## Tuning the Fermi velocity of Mo (bcc) by varying the biaxial strain in the (001) plane

To find the biaxial strain in the (001) plane at which Mo (bcc) has a Fermi velocity of 8.28 ×10⁵ m/s (within 0.02 ×10⁵ m/s), I ran rSCAN calculations in VASP. The set of possible settings is fixed: 0, +0.8, +1.6 and +2.4 %.

I started at 0 %, which gives 8.37 ×10⁵ m/s. The first result, taken at the outermost setting, exceeded the target. The search can only move one way from there, so +1.6 % followed, giving 8.14 ×10⁵ m/s. From the last two runs, a linear estimate lands at about +0.63 %. At +0.8 %, the closest setting available, the result is 8.27 ×10⁵ m/s. This is within tolerance: 8.27 ×10⁵ m/s at +0.8 %, against a target of 8.28 ×10⁵ m/s, reached in three runs.